# ZrSiC2 (P3m1): choice of biaxial strain in the (0001) plane for a target mean nearest-neighbour distance

This entry looks for the biaxial strain in the (0001) plane at which ZrSiC2 (P3m1) has a mean nearest-neighbour distance of 1.9713 Å, within 0.0008 Å. The runs use MACE-MPA-0 in MACE 0.3.16. Only -1.5, -0.75, 0, +0.75 and +1.5 % can be used as settings.

First run: 1.9793 Å at +0.75 %. So far the result is too high. Since stretching a crystal usually moves its atoms apart, the search moves to 0 %. The value there is 1.9753 Å.

The next setting comes from a straight line through the last two runs, which gives about −0.75 %. The nearest available choice is −0.75 %. The run there gives 1.9717 Å. The result of 1.9717 Å at −0.75 % meets the target of 1.9713 Å. In total the search needed three runs.